Here the search runs over 13 crystals that contain indium. The aim is a band gap of 2.00 eV, within 0.09 eV, and each candidate is calculated separately with PBEsol in the unnamed plane-wave code. The table below lists the mean nearest-neighbour distance of each candidate, as known from earlier calculations.

```
candidate,structure,mean nearest-neighbour distance (Å)
AlGa3In2Sb6,Cm,2.68
Mg2GaIn3O8,R-3m,2.05
Al5InN6,P3m1,1.91
AlInP2,P-4m2,2.42
InI3O9,P6_3,1.85
Al5InAsN5,P3m1,1.94
In7Au4Sn,P-43m,2.83
Sc3InC,Pm-3m,2.44
In2O3,Ia-3,2.14
In2FeF4,I4/mmm,2.24
InSe,Pnnm,2.64
AlInC3N6,R3c,1.38
Sc2AlIn2N5,Cm,2.17
```

Among crystals that contain indium, a larger mean nearest-neighbour distance has mostly gone together with a smaller band gap in earlier results, and the search makes use of this.

For In7Au4Sn, the first candidate, the calculation gives a band gap of 0.00 eV. Too low. Following the rule of thumb, we choose In2O3, whose mean nearest-neighbour distance of 2.14 Å is smaller, and find 1.04 eV. A straight line through the last two points meets the target at a mean nearest-neighbour distance of about 1.50 Å. The nearest candidate left, AlInC3N6 with 1.38 Å, gives 2.36 eV. To bring the value down, we move to a larger mean nearest-neighbour distance and take InI3O9, at 1.85 Å. The calculation gives 3.19 eV. With InI3O9 the value moved the wrong way. The mean nearest-neighbour distance guides the search, but it does not decide everything, and we carry on. Since the value is too high, the next candidate is Mg2GaIn3O8, with a larger mean nearest-neighbour distance of 2.05 Å. Its result is 1.97 eV. The result meets the target of 2.00 eV within the tolerance, and this crystal is the one sought.